The task in this entry is to find the biaxial strain in the (010) plane at which the strain normal to the plane of SiO2 (C2/c) comes to -0.380 %, with a tolerance of 0.090 %. I use Tersoff in LAMMPS. Calculations can be done at -1.6, -0.8, +0.8 and +1.6 % and at no other settings.

A first calculation at +1.6 % yields -0.911 %.

The value so far is too low. Since a crystal that is stretched in a plane usually gets thinner across it, I move to +0.8 %, which gives -0.425 %. This result lies close enough to -0.380 %, and the search ends after two runs.